# Biaxial strain in the (0001) plane as a handle on the volume per atom of CaMgTe2 (P3m1)

For CaMgTe2 (P3m1), the task is to tune the biaxial strain in the (0001) plane until the volume per atom is 38.84 Å³ to within 0.04 Å³. The calculations were done with PET-MAD-S 1.6 in UPET 0.3.1. The calculations can only be done at 0, +1.2, +2.4 and +3.6 %. Any answer has to come from that set.

At +2.4 %, the first calculation comes out at 39.52 Å³. As the value is too high and stretching a crystal usually gives it more volume, the search shifts to 0 %. That run gave 38.84 Å³. That sits within the tolerance of the target, so no further runs are needed. Total: two runs.